## Tuning the formation energy of Al2Ga3P5 (Cm) by share of P replaced by As

Calculations with PBE+D3(BJ) in GPAW are used to find the share of P replaced by As at which Al2Ga3P5 (Cm) attains a formation energy of -0.35 eV/atom, to within 0.01 eV/atom. Runs can be carried out at 0, 40, 60, 80 and 100 %, and at no other setting.

The opening run is made at 60 % and gives -0.39 eV/atom.

The result lies below the target. Since one run alone does not indicate the direction, a second run follows at 80 %, giving -0.37 eV/atom.

Following a straight line through the two latest results leads to about 100 %. The nearest setting, 100 %, produces -0.35 eV/atom.

The target of -0.35 eV/atom is thereby met within the tolerance, and the search ends after three runs.

The table below collects the runs described above in chronological order.

| share replaced (%) | formation energy (eV/atom) |
|---|---|
| 60 | -0.39 |
| 80 | -0.37 |
| 100 | -0.35 |